Our task is to find the biaxial strain in the (0001) plane at which AlN (wurtzite) has a volume per atom of 10.60 Å³, within 0.02 Å³. Calculations with r2SCAN+D4, run in the unnamed plane-wave code, will answer it. The choice is restricted to 0, +1, +2 and +3 %, since these are the only settings at which a run can be made.

At 0 %, the starting point, the result is 10.32 Å³.

So far the value is too low. Physics gives a clear hint here: stretching a crystal usually gives it more volume. Following that hint, we move to +2 % and obtain 10.61 Å³.

This result lies within the tolerance, which completes the search.